## Selection of a crystal from crystals that contain arsenic by its band gap

This search covers 13 crystals that contain arsenic. It looks for a band gap of 1.0 eV, within 0.1 eV. Each run is a PBEsol calculation in GPAW for a single candidate. The crystal structures had been relaxed with LDA before these calculations. The candidates and their known mean atomic masses are as follows.

```
candidate,structure,mean atomic mass (u)
Ga4AsP3,Pmm2,55.84
Ga3SbAsP,Imm2,72.80
GaInSbAs,P3m1,95.31
Hg2AsI,R3m,150.75
NbAs2,I4/mmm,80.92
WAs2O7,P2_1/c,44.57
AlInSbAs,P3m1,84.62
NiAs2,C2/c,69.51
Ga3AlAs4,P-4m2,66.98
AlGa6InAs8,I-42m,72.47
Ga3AlAs4,Cm,66.98
InPt2As,Pmn2_1,144.98
Ga2InAs3,Imm2,79.84
```

Earlier results cover crystals that contain arsenic. Within this group, the band gap is mostly smaller when the mean atomic mass is higher. This trend guides the next choice.

1. Ga3SbAsP is calculated first. It gives 0.5 eV.
2. Too low. The next pick is Ga4AsP3, whose mean atomic mass is lower, at 55.84 u. It gives 1.3 eV.
3. The value lies above the target. So the next candidate should have a higher mean atomic mass. NiAs2 is chosen, at 69.51 u. Its result is 0.3 eV.
4. The result falls short. The search moves to a lower mean atomic mass. The candidate is Ga3AlAs4 (P-4m2), at 66.98 u. The result is 1.0 eV.

This is the crystal looked for. The search concludes.